For YCuTe2 (P3m1), we want to find the biaxial strain in the (10-10) plane at which the density comes to 6.462 g/cm³, within 0.010 g/cm³. We answer this with calculations using LDA in CP2K 2026.2. To answer this, we work with a short list of settings: -1.2, 0, +1.2 and +2.4 %. No other settings can be used for the runs.

We begin at +1.2 %. This first run gives 6.295 g/cm³. The value so far is too low. We know that stretching a crystal usually lowers its density, so the next setting should lie on the side this points to. We try -1.2 %, which gives 6.468 g/cm³. Because this is within the tolerance, the search is finished after two runs.